## Finding the right minimum optical phonon frequency among crystals with the fluorite structure

The aim here is to find, among 10 crystals with the fluorite structure, one with a minimum optical phonon frequency of 929 cm⁻¹ to within 30 cm⁻¹. Each candidate is calculated in turn using PBEsol in VASP. The table below summarizes what earlier calculations give for the mean nearest-neighbour distance of each candidate.

\begin{tabular}{lr}
\hline
candidate & mean nearest-neighbour distance (Å) \\
\hline
LaH2 & 2.42 \\
CoNi2 & 2.29 \\
GeO2 & 2.07 \\
YH2 & 2.23 \\
CrH2 & 1.75 \\
SrI2 & 3.42 \\
RuGe2 & 2.54 \\
NiAs2 & 2.50 \\
SiGe2 & 2.66 \\
NiPt2 & 2.46 \\
\hline
\end{tabular}

Earlier work on crystals with the fluorite structure suggests a helpful rule for them: where the mean nearest-neighbour distance is larger, the minimum optical phonon frequency is mostly lower. This guides the choice. We begin with LaH2, whose minimum optical phonon frequency comes out as 840 cm⁻¹. The value falls short, so we move to YH2, with a smaller mean nearest-neighbour distance of 2.23 Å, and obtain 947 cm⁻¹. That settles it: this is the crystal the search set out to find.